Candidates among films that contain silver for a wanted ionisation energy

The target was an ionisation energy of 5.568 eV, within 0.040 eV. The candidates were 11 films that contain silver. I calculated one at a time, with HSE06 in the unnamed code. From earlier calculations, the candidates have the following band gaps.

```
candidate,crystal structure,film,band gap (eV)
GaAg2BS4(100),I-4,8.2 Å,2.68
Ag3PSe4(100),Pmn2_1,11.8 Å,2.12
CdAg2SiS4(100),I-42m,8.3 Å,1.12
MgAg2GeTe4(100),I-42m,6.3 Å,2.18
BaAgP(11-20),P6_3/mmc,4.4 Å,1.16
SrAgBiSe3(010),P2_1/m,8.4 Å,2.02
Ag2SnSeS2(100),Cmc2_1,6.1 Å,2.66
ZnGaAgSe3(010),Cm,6.0 Å,2.48
BeAg2SnS4(100),I-4,5.6 Å,2.86
Ag2SiSe3(100),Cmc2_1,12.0 Å,2.14
Ag2SiTe3(010),Cmc2_1,11.4 Å,1.50
```

Earlier results for films that contain silver show that those with a larger band gap mostly have a higher ionisation energy. I used that to pick the next candidate.

The first run was for Ag3PSe4(100). It gave an ionisation energy of 5.945 eV.

The result was above the target. So I went to a smaller band gap and chose SrAgBiSe3(010) (2.02 eV). That gave 5.652 eV.

The value was too high, so the next candidate needed a smaller band gap. BaAgP(11-20) has 1.16 eV. Its result was 3.283 eV.

The value was too low, so the next candidate needed a larger band gap. Ag2SiTe3(010) has 1.50 eV. Its result was 5.514 eV.

I stopped the search after four runs. We were aiming at 5.568 eV, and the crystal did not turn up. From the results and the search rule, its band gap should be between 1.50 eV and 2.02 eV. There is no untried candidate in that range. The nearest result was for Ag2SiTe3(010), at 5.514 eV.